Reaching a target minimum direct gap in WMo3Te8 (Imm2) by adjusting the biaxial strain in the (010) plane

Which biaxial strain in the (010) plane gives WMo3Te8 (Imm2) a minimum direct gap of 0.779 eV, within 0.007 eV? Calculations with rev-vdW-DF2, carried out in VASP, settle this. The accessible settings are limited to 0, +1, +2 and +3 %.

The initial run is made at 0 % and gives 0.920 eV. The first run used an extreme setting, and its value was too high. Only settings on one side therefore remain. The next run uses +2 %. It gives 0.838 eV. A straight line through the last two runs reaches the target at about +3.4 %. The nearest available setting is +3 %, which gives 0.774 eV. This result is within the tolerance. No further run is needed.